Task: find which of 12 films with (110) faces has a surface energy of 1.3 J/m², within 0.1 J/m². The surface energy is calculated for one candidate at a time with PET-OMat-S+D3(BJ) in UPET 0.3.1. Table of mean nearest-neighbour distances for all candidates, taken from earlier calculations:

```json
[
  {"candidate": "CsTlICl(110)", "crystal structure": "P4mm", "film": "3.4 Å", "mean nearest-neighbour distance (Å)": 3.16},
  {"candidate": "Rb2ICl(110)", "crystal structure": "P4/mmm", "film": "14.6 Å", "mean nearest-neighbour distance (Å)": 3.48},
  {"candidate": "GaSb(110)", "crystal structure": "zinc blende", "film": "6.6 Å", "mean nearest-neighbour distance (Å)": 2.66},
  {"candidate": "TiO2(110)", "crystal structure": "C2/m", "film": "10.7 Å", "mean nearest-neighbour distance (Å)": 1.83},
  {"candidate": "Sc2Si2O7(110)", "crystal structure": "C2/m", "film": "15.2 Å", "mean nearest-neighbour distance (Å)": 1.72},
  {"candidate": "GaAlAs2(110)", "crystal structure": "I-42d", "film": "14.0 Å", "mean nearest-neighbour distance (Å)": 2.45},
  {"candidate": "ZrHfO4(110)", "crystal structure": "I4_1/a", "film": "7.1 Å", "mean nearest-neighbour distance (Å)": 2.02},
  {"candidate": "CdSiBi2(110)", "crystal structure": "I-42d", "film": "9.2 Å", "mean nearest-neighbour distance (Å)": 2.73},
  {"candidate": "RbBr(110)", "crystal structure": "CsCl type", "film": "8.6 Å", "mean nearest-neighbour distance (Å)": 3.55},
  {"candidate": "LuPO4(110)", "crystal structure": "I4_1/amd", "film": "7.2 Å", "mean nearest-neighbour distance (Å)": 1.66},
  {"candidate": "Si2N2O(110)", "crystal structure": "Cmc2_1", "film": "4.7 Å", "mean nearest-neighbour distance (Å)": 1.64},
  {"candidate": "YN(110)", "crystal structure": "rock salt", "film": "5.2 Å", "mean nearest-neighbour distance (Å)": 2.35}
]
```

Earlier results for films with (110) faces show that those with a larger mean nearest-neighbour distance mostly have a lower surface energy. This guides the choice of candidates.

The search begins with CdSiBi2(110), for which the result is 0.4 J/m².

Below target. The next candidate, ZrHfO4(110), has a smaller mean nearest-neighbour distance of 2.02 Å and returns 1.4 J/m².

The search ends here with this crystal. Total: two runs.